Finding the strain along [110] under uniaxial stress that gives CdS (zinc blende) a chosen uniaxial stress

We want to know at which strain along [110] under uniaxial stress the uniaxial stress of CdS (zinc blende) reaches -2.3 GPa, within 0.2 GPa. We answer this with Stillinger-Weber calculations in LAMMPS. Runs are available at -2, -1, +1 and +2 % and at no other settings.

The search opens with a run at +1 %, which gives 1.0 GPa. The value obtained so far is too high. Since more stretching needs more tensile stress, the next run uses -1 %, which gives -1.1 GPa. Fitting a straight line through the last two runs, we expect the target near -2.1 %. The closest setting available is -2 %, and there the result is -2.2 GPa. The result is close enough to the target of -2.3 GPa, and no further runs are needed.